## Search over biaxial strain in the (0001) plane for a target Fermi velocity of CaZn2 (P6/mmm)

The Fermi velocity of CaZn2 (P6/mmm) was to be brought to 5.924 ×10⁵ m/s, within 0.050 ×10⁵ m/s, by choice of the biaxial strain in the (0001) plane. The runs used r2SCAN in GPAW. Only the settings -2, -1, 0, +1 and +2 % were available for the runs.

The run at 0 % came first and gave 6.312 ×10⁵ m/s. Too high so far. One run alone could not show the direction, and a second was made at +2 %, with 5.951 ×10⁵ m/s. That met the target of 5.924 ×10⁵ m/s within the tolerance, so the search stopped.